Out of 14 crystals of space group Pm, the search looks for one with a density of 11.64 g/cm³ ± 0.30 g/cm³. Each candidate is calculated in turn with PET-OMat-S in UPET. The candidates and their known mean atomic mass are as follows.

```json
[
  {"candidate": "Ti4GeSn2C", "mean atomic mass (u)": 64},
  {"candidate": "Ni4Ir4Si5Ge3", "mean atomic mass (u)": 85},
  {"candidate": "Sc2ZnSnN4", "mean atomic mass (u)": 41},
  {"candidate": "AlIn3As2P2", "mean atomic mass (u)": 73},
  {"candidate": "HfTiSiGe", "mean atomic mass (u)": 82},
  {"candidate": "Ni2PtSi2Ge", "mean atomic mass (u)": 74},
  {"candidate": "NiPd3Pt2Si3", "mean atomic mass (u)": 95},
  {"candidate": "Ti2Ta2Si3Ge", "mean atomic mass (u)": 77},
  {"candidate": "Ta2CrMoP4", "mean atomic mass (u)": 79},
  {"candidate": "Si4GeSn2C5", "mean atomic mass (u)": 40},
  {"candidate": "Ge5Sn3", "mean atomic mass (u)": 90},
  {"candidate": "InCuAg4Sn2", "mean atomic mass (u)": 106},
  {"candidate": "Y4Sc2InBN8", "mean atomic mass (u)": 43},
  {"candidate": "Cu3Au2PdSn2", "mean atomic mass (u)": 116}
]
```

In earlier results for crystals of space group Pm, the density was mostly higher when the mean atomic mass was higher. This tendency is used to select among the candidates. Si4GeSn2C5 is taken first. Its density comes out as 4.83 g/cm³. This result is too low. A crystal with a higher mean atomic mass is therefore next. This is NiPd3Pt2Si3, with a mean atomic mass of 95 u. It gives 11.10 g/cm³. On a straight line through the last two points, the target corresponds to a mean atomic mass of approximately 100 u. The nearest remaining crystal, InCuAg4Sn2 (106 u), gives 8.78 g/cm³. Against the guiding tendency, the value for InCuAg4Sn2 is further from the target. The search continues, taking this into account, since the mean atomic mass is not decisive on its own. Since the result is below target, Cu3Au2PdSn2 is chosen for its higher mean atomic mass of 116 u. It gives 11.63 g/cm³. This crystal is the one that was sought, and the search ends here.